Which thickness of a film with (110) faces gives CdO (zinc blende) the wanted band gap

At what thickness of a film with (110) faces does the band gap of CdO (zinc blende) reach 0.9 eV, within 0.1 eV? Calculations with LDA in VASP answer the question. The calculations could be run only at 3.5, 7.1, 10.6 and 14.2 Å.

The first run, at 7.1 Å, gives 0.6 eV. Too low, then. One point alone does not reveal the direction, so the next run is at 3.5 Å. It returns 0.9 eV. It lies within the tolerance of the target. No further run is needed.